Our goal was a mean nearest-neighbour distance of 3.0312 Å, within 0.0050 Å, for PbSe (rock salt). The question was which pressure gave this, and we found out by calculation with PBE in GPAW. We could only run calculations at 0, 2, 4 and 6 GPa, so we limited the search to these settings.

As a starting point we chose 0 GPa. The result was 3.1041 Å.

At this point the value was too high. We knew that pressure usually brings the atoms closer together, so we chose 2 GPa as the next setting, on the side that this pointed to. It gave 3.0640 Å.

The last two runs defined a straight line, which met the target at about 3.6 GPa. We chose 4 GPa as the nearest setting, and it gave 3.0300 Å.

The value lay within the tolerance, and the search was complete after three runs.